Using the unnamed code and PBEsol, we sought the biaxial strain in the (001) plane at which the minimum direct gap of Zr2HfTiO8 (I-42m) comes to 3.425 eV, with a tolerance of 0.009 eV. The calculations are limited to 0, +0.75, +1.5 and +2.25 %.

The run at +1.5 % comes first and gives 3.502 eV.

This exceeds the target, but a single run cannot show the direction. At 0 %, the second run yields 3.611 eV.

A straight line through the last two runs reaches the target near +2.56 %. The nearest available setting, +2.25 %, gives 3.427 eV.

The result is within tolerance, which ends the search after three runs.